## The mean nearest-neighbour distance of In2TeC (R3m) and the biaxial strain in the (0001) plane needed to hit the target

To see where the mean nearest-neighbour distance of In2TeC (R3m) comes to 2.3766 Å within 0.0005 Å, I varied the biaxial strain in the (0001) plane and calculated each case with PET-MAD-S 1.6 in UPET. Of all the settings, only 0, +0.5, +1 and +1.5 % are open to me for runs.

I started at 0 % and got 2.3698 Å. The value so far was too low. Since stretching a crystal usually moves its atoms apart, I knew which side to go to, and the next run at +1 % gave 2.3768 Å. This is close enough to 2.3766 Å, and the search ended with that run. Exactly 2.3766 Å should be reached near +0.971 %, interpolating between the results.